## Screening crystals that contain germanium by mean nearest-neighbour distance

One candidate at a time, calculations with PET-OMat-S in UPET 0.3.1 determine the mean nearest-neighbour distance until one of 9 crystals that contain germanium gives 2.4731 Å within 0.0200 Å.

The table below gives the known mean atomic mass for all candidates.

| candidate | structure | mean atomic mass (u) |
|---|---|---|
| ZrNiPt2Ge4 | Pm | 103.82 |
| Si2Ge5Sn | Cm | 67.25 |
| Pd5PtSiGe2 | Pm | 100.06 |
| ZrSi3Ge2N8 | R-3m | 30.91 |
| Sc2Ge2Te5 | Cm | 97.02 |
| Cr6GeSn | P-3m1 | 62.91 |
| Hf2PdPtSiGe | Pmm2 | 126.53 |
| Ir2SiGe | Pmn2_1 | 121.29 |
| CsGeI3 | P4/mbm | 117.25 |

Among crystals that contain germanium, a higher mean atomic mass mostly goes with a larger mean nearest-neighbour distance, according to earlier results. The search uses this to choose candidates.

The search starts with Hf2PdPtSiGe, whose mean nearest-neighbour distance comes out at 2.6341 Å. Too high. A candidate with a lower mean atomic mass follows, namely CsGeI3 at 117.25 u, and yields 3.2167 Å. The step to CsGeI3 goes the wrong way despite the rule of thumb. The mean atomic mass guides the search only roughly. Since the value lies above the target, the search picks Cr6GeSn, whose mean atomic mass of 62.91 u is lower. It gives 2.4822 Å. The result for Cr6GeSn, 2.4822 Å, matches the target of 2.4731 Å, and the search stops after three runs.